The aim is to find the biaxial strain in the (001) plane that brings the minimum direct gap of NaCl (rock salt) to 4.71 eV, within 0.01 eV. Each run is a PBEsol calculation in FLEUR. Structural relaxation was done beforehand, with PBE. For reference, the available settings are -2.4, -1.2, 0, +1.2 and +2.4 %, and no others.

The first run, at 0 %, gives 4.85 eV. This is too high. One run does not show which way to go, so a second run is made at -1.2 %. It gives 4.91 eV. The last two points define a straight line that meets the target at about +2.8 %. At +2.4 %, the closest available setting, the value is 4.72 eV. The search is complete: +2.4 % gives 4.72 eV, within the tolerance.